Calculations with r2SCAN in the unnamed plane-wave code are used to find the pressure at which the lattice parameter b of Mg2ZnC3N6 (C2/m) comes to 9.615 Å, allowing a deviation of 0.020 Å. Calculations can be performed only at the following settings: 0, 4, 8 and 16 GPa.

At 0 GPa, the starting point, the result is 9.759 Å. The value obtained so far is too high. Since pressure usually shortens the lattice parameters, the next run is made at 8 GPa, which gives 9.492 Å. A linear estimate from the last two results places the target near 4.3 GPa. The run is therefore made at 4 GPa, the closest setting available, and yields 9.601 Å. The result is thus close enough to the target, and the search is complete after three runs.

For reference, every run is collected below in the order of execution.

| pressure (GPa) | b (Å) |
|---|---|
| 0 | 9.759 |
| 8 | 9.492 |
| 4 | 9.601 |